Selecting from crystals of space group Pa-3 by Grüneisen parameter

The goal is a Grüneisen parameter of 1.324, within 0.020. We test 14 crystals of space group Pa-3 one by one, using PBEsol in VASP. The bulk modulus of the candidates, from earlier calculations, is listed below.

```
candidate  bulk modulus (GPa)
PdSb2                  103.22
PdAs2                  129.34
FeTe2                  115.30
RuTe2                  130.89
RuSe2                  161.19
PtSb2                  121.42
NiAs2                  133.71
OsTe2                  148.64
NiP2                   165.25
PtAs2                  156.58
FeSe2                  146.13
PtP2                   196.84
AuSb2                   87.34
PtBi2                   95.44
```

This trend holds for crystals of space group Pa-3 in earlier results: a higher bulk modulus mostly means a smaller Grüneisen parameter. It guides the next choice. The first candidate is OsTe2. Its Grüneisen parameter comes out at 1.524. Too high, so a crystal with a higher bulk modulus is tried: PtP2, at 196.84 GPa, which gives 1.311. This crystal is the one sought, and the search stops.